Objective: one of 14 films with (110) faces that contain chlorine with an ionisation energy of 5.313 eV, to within 0.070 eV. Method: PBEsol in VASP, one candidate per run.

For each candidate, the mean nearest-neighbour distance is available from earlier calculations and is given in the table below.

```
candidate         crystal structure                     film  mean nearest-neighbour distance (Å)
NaCl(110)                 rock salt                    4.0 Å                                 2.64
Cu2Ag3Cl5(110)                    –  10 Å, Cu at the surface                                 2.45
CsTlICl(110)                   P4mm                   17.1 Å                                 3.13
RbK2Cl3(110)                 I4/mmm                    6.3 Å                                 3.11
RbCl(110)                 CsCl type                   16.5 Å                                 3.34
NaLiCl2(110)                      –   7 Å, Na at the surface                                 2.54
CaBrCl(110)                    P2/m                   14.2 Å                                 2.72
Li2ClF(110)                  P4/mmm                   21.2 Å                                 2.11
Na3BrCl2(110)                I4/mmm                    8.6 Å                                 2.79
K2PtCl6(110)                  Fm-3m                    3.4 Å                                 2.50
RbKCl2(110)                       –   9 Å, Rb at the surface                                 3.09
Cs2TiBr2Cl4(110)               Imm2                   18.0 Å                                 2.66
Cs2SnCl6(110)                 Fm-3m                   11.0 Å                                 2.69
CsCl(110)                 rock salt                    7.3 Å                                 3.38
```

Previous results for films with (110) faces that contain chlorine establish a tendency for the ionisation energy to be lower where the mean nearest-neighbour distance is larger. The search makes use of this.

The first calculation, for Na3BrCl2(110), yields 6.524 eV. This is above the target, so the next candidate has a larger mean nearest-neighbour distance: CsCl(110), with a mean nearest-neighbour distance of 3.38 Å. It gives 5.355 eV. The target of 5.313 eV is met by CsCl(110), with 5.355 eV, after two runs in total.